This protocol describes a search through 10 crystals that contain indium for a formation energy of 0.1256 eV/atom, within 0.0200 eV/atom. The candidates are calculated one by one with GPAW at the r2SCAN level.

Previous calculations provide the mean nearest-neighbour distance of all candidates, and we summarise them in the table that follows.

| candidate | structure | mean nearest-neighbour distance (Å) |
|---|---|---|
| AlIn2AsP2 | P3m1 | 2.4735 |
| In3AuAs2Se2 | P-4m2 | 2.6266 |
| Sr3Hf3In2C2 | P-4m2 | 2.5699 |
| AlIn2Sb3 | Imm2 | 2.7254 |
| In3SbAsP | Cm | 2.6177 |
| AlIn5As3P3 | Cm | 2.5313 |
| InAuGe | half-Heusler | 2.7856 |
| AlGa2InSb4 | P-42m | 2.6859 |
| InAu2Bi3 | P4/mmm | 3.1775 |
| GaInSb2 | R-3m | 2.9132 |

Among crystals that contain indium, a larger mean nearest-neighbour distance mostly goes with a higher formation energy, as earlier results show. We use this to choose which candidate to calculate.

The first calculation, for AlIn2AsP2, gives -0.4757 eV/atom. Since we are below the target, we move to a larger mean nearest-neighbour distance. GaInSb2, at 2.9132 Å, gives 0.0069 eV/atom. We are below the target and go to a larger mean nearest-neighbour distance: the calculation for InAu2Bi3, with a mean nearest-neighbour distance of 3.1775 Å, yields 0.1367 eV/atom. This crystal is therefore the one we were looking for, and the search ends after three runs.